# Target density for BaHgPbSe3 (P-6) through adjustment of the pressure

This section describes a search: at which pressure does the density of BaHgPbSe3 (P-6) come to 7.60 g/cm³, within 0.10 g/cm³? The calculations were done with PBE, using VASP. Only the settings 0, 2, 4 and 8 GPa can be computed, and the search is restricted to these values.

We start at 0 GPa and obtain 5.05 g/cm³. The result so far is too low, and pressure raises the density. On that basis the search continues with 2 GPa, which returns 6.74 g/cm³. The result moved toward the target without reaching it. Going further, to 8 GPa, gives 7.55 g/cm³. With this result inside the tolerance, the search is complete. It took three runs in total.

Below, the same runs are set out in a single table, in the order in which they were carried out.

| pressure (GPa) | density (g/cm³) |
|---|---|
| 0 | 5.05 |
| 2 | 6.74 |
| 8 | 7.55 |